Which of 10 crystals that contain calcium has a formation energy of -0.5709 eV/atom, to within 0.1000 eV/atom? I answer it with revPBE in SIESTA 5.4.2, one candidate after another.

Here is the volume per atom for each candidate, as known from earlier calculations.

```
candidate                  volume per atom (Å³)
BaCaNb2O6 (Amm2)                         13.790
CaPbO2 (Pmma)                            16.997
CaSiO3 (cubic perovskite)                 9.629
CaPt5 (P6/mmm)                           18.829
SrCaTi2O6 (Amm2)                         12.290
CaCuPt4 (Cmmm)                           18.206
CaTi2O4 (Cmcm)                           11.156
CaLa2SnO6 (R-3)                          15.501
Sr3Ca (Cu3Au type)                       48.648
CaPb3 (Cu3Au type)                       32.191
```

I let earlier results for crystals that contain calcium guide the choice. In those, the formation energy is mostly higher where the volume per atom is larger.

1. First comes BaCaNb2O6. Its formation energy is -2.7532 eV/atom.
2. Too low, so I move to a larger volume per atom. CaPb3 has 32.191 Å³ and comes out at -0.3377 eV/atom.
3. Too high, so I move to a smaller volume per atom. CaPt5 has 18.829 Å³ and comes out at -0.5375 eV/atom.

This lies within the tolerance, so the search ends with this crystal after three runs.